# Search over shear strain between [11-20] and [1-100] for a target band gap of YScInN3 (P3m1)

The question was at which shear strain between [11-20] and [1-100] the band gap of YScInN3 (P3m1) reached 1.430 eV, within 0.010 eV. I answered it with calculations using r2SCAN in VASP 6.6.1. The set of settings open to calculation was 0, +1.5, +3 and +4.5 %, and nothing else.

My first run was at 0 %. It gave 1.557 eV. The result from the first run, made at an end setting, was too high. Because no setting existed past that end, the search could only continue in one direction, and +3 % gave 1.452 eV. Still not far enough, though the direction was right, so I continued to +4.5 %. That gave 1.397 eV. Neither +3 % nor +4.5 % gave a result within the tolerance, although these two neighbouring settings straddled 1.430 eV. Interpolating linearly between them gave about +3.6 %. Of the two, +3 % came closest with 1.452 eV.